**Searching crystals that contain magnesium for a target elastic constant C13**

Using SevenNet 0.13.0 at the SevenNet-l3i5 level, we looked for a crystal among 12 crystals that contain magnesium whose elastic constant C13 is 21.84 GPa, within 3.00 GPa, one calculation at a time.

The formation energy of each candidate is already known from earlier calculations:

| candidate | structure | formation energy (eV/atom) |
|---|---|---|
| MgSb2O6 | P4_2/mnm | -1.76 |
| La2MgSiO6 | P4/mmm | -3.01 |
| Mg4ZnO5 | I4/m | -2.43 |
| MgZn3Si4N8 | R-3m | -0.50 |
| MgZnCdO3 | P3m1 | -1.64 |
| Mg2Pt | P6_222 | -0.67 |
| Ca2MgZn3O6 | R3 | -2.07 |
| MgZnSiGeP4 | I-4 | -0.32 |
| Mg2Zn3O5 | R3m | -1.90 |
| Mg2SeS | P3m1 | -1.33 |
| MgSnBi2 | R3m | 0.02 |
| Mg2Zn3TeSe4 | R3m | -0.82 |

For crystals that contain magnesium, earlier results show that a higher formation energy mostly goes with a lower elastic constant C13. The choice of candidate follows this.

The search starts with MgZnCdO3, giving 101.35 GPa. Too high. A higher formation energy should help, so MgSnBi2 (0.02 eV/atom) comes next, giving 21.58 GPa. So this is the one, and the search is complete after two runs.